The task is to find the pressure that brings the density of ScGe2SbTe5 (P3m1) to 6.279 g/cm³, within 0.030 g/cm³. Each run uses rev-vdW-DF2 in VASP 6.6.1. Only the settings 0, 2, 4 and 6 GPa are available for this search.

A first run at 0 GPa returns 6.010 g/cm³.

The current value is too low. It is known that pressure raises the density. This points the search to 4 GPa, and the run there gives 6.487 g/cm³.

A linear estimate from the last two runs puts the target near 2.3 GPa. The run at 2 GPa, the closest setting available, gives 6.268 g/cm³.

The value falls within the tolerance of the target, which ends the search.